## Strain along [001] under uniaxial stress required for a target volume per atom in SrCuO2 (P4/mmm)

The question addressed is at which strain along [001] under uniaxial stress the volume per atom of SrCuO2 (P4/mmm) comes to 13.48 Å³, within 0.01 Å³. It is answered with CHGNet 0.3.0 calculations in the chgnet package. The available settings are limited to -1.5, -0.75, 0, +0.75 and +1.5 %.

At +0.75 %, a value of 13.64 Å³ is obtained in the first run. The value obtained so far is too high. Since stretching a crystal usually gives it more volume, −0.75 % was run next, and 13.50 Å³ was obtained.

The change was in the right direction but too small. A further step to −1.5 % is made and gives 13.44 Å³. Neither −1.5 % nor −0.75 % gives a result within the tolerance, although the target of 13.48 Å³ lies between them and no setting exists between the two. The best of them is −0.75 %, at 13.50 Å³. A straight line between their results meets 13.48 Å³ at about −1.00 %.